The aim is to find which of 14 crystals that contain cadmium has a formation energy of -0.609 eV/atom, within 0.060 eV/atom. The formation energy is calculated for one candidate at a time, with MACE-MPA-0+D3(BJ) in MACE. The candidates are listed below together with their mean nearest-neighbour distance. Each value is taken from earlier calculations.

\begin{tabular}{lr}
\hline
candidate & mean nearest-neighbour distance (Å) \\
\hline
MgCdCl4 (P2/c) & 2.54 \\
CdSnO2 (P2\_1/m) & 2.14 \\
CdS2 (Pa-3) & 2.28 \\
Cd2SiSnO6 (R3) & 1.93 \\
BeCdSeS (P3m1) & 2.24 \\
Zn3Cd2HgS6 (P3m1) & 2.41 \\
MgCd2SnO4 (Pmm2) & 2.07 \\
Cd4HgSe5 (P3m1) & 2.66 \\
AlInCdO4 (R3m) & 2.00 \\
CsCdN3O6 (R3) & 1.54 \\
Zn3CdO4 (Cm) & 2.01 \\
MgCd2HgSe4 (Cm) & 2.61 \\
Cd3Hg2SeS4 (R3m) & 2.56 \\
Cd2TeSe (R3m) & 2.71 \\
\hline
\end{tabular}

For crystals that contain cadmium, earlier results link mean nearest-neighbour distance and formation energy. Those with a larger mean nearest-neighbour distance mostly have a higher formation energy. This relation guides the choice.

Beginning with Zn3CdO4, the calculated formation energy is -1.451 eV/atom.

Being below the target, this calls for a candidate with a larger mean nearest-neighbour distance. MgCdCl4, at 2.54 Å, gives -1.691 eV/atom.

Contrary to expectation, MgCdCl4 lies further from the target. This shows that the mean nearest-neighbour distance alone does not decide the outcome. A result that is too low calls for a larger mean nearest-neighbour distance. The candidate Cd4HgSe5 has 2.66 Å. It yields -0.503 eV/atom.

A straight line through the last two results puts the target at a mean nearest-neighbour distance of about 2.65 Å. Of the crystals left, MgCd2HgSe4 comes nearest (2.61 Å) and gives -0.643 eV/atom.

The target was -0.609 eV/atom, and this result lies within the tolerance. This crystal is therefore the one that was sought.